In this example we had 14 crystals that contain cadmium and wanted to find one with a formation energy of −0.840 eV/atom, within 0.090 eV/atom. We calculated the formation energy with PBEsol in VASP 6.6.1, one candidate at a time.

For each candidate, the mean nearest-neighbour distance was available from earlier calculations, and we gathered these values into the table below.

```
candidate                  mean nearest-neighbour distance (Å)
In2CdAg5 (I4/mmm)                                        2.931
Cd3PbTe2Se2 (Cm)                                         2.715
MgZnCd2S4 (P222_1)                                       2.406
MgSc2Al2CdO8 (Pm)                                        1.945
Cd2Ge2AsP3 (C2)                                          2.399
NaCdF3 (cubic perovskite)                                2.365
MnAlCdAgO4 (I-4)                                         1.931
MnZnCdS3 (Imm2)                                          2.383
Ga2CdO4 (spinel)                                         2.034
MgScGa3CdO8 (R3m)                                        2.015
Zn2CdTe3 (Cmc2_1)                                        2.659
Mg3Cd2O5 (R-3m)                                          2.171
Sc2ZnCd (Heusler)                                        2.946
CdAl2O4 (Imma)                                           1.889
```

We used a trend seen in earlier results for crystals that contain cadmium: those with a larger mean nearest-neighbour distance mostly had a higher formation energy. This guided which candidate we picked. The first candidate was MgScGa3CdO8, and its formation energy came out as −2.248 eV/atom. Too low. We moved to a crystal with a larger mean nearest-neighbour distance and chose Zn2CdTe3, at 2.659 Å. Its result was −0.386 eV/atom. A straight line through the last two results gave about 2.502 Å for the mean nearest-neighbour distance we needed. The closest candidate still available was MgZnCd2S4, at 2.406 Å, and it gave −0.861 eV/atom. This crystal met the target of −0.840 eV/atom within the tolerance, so we stopped.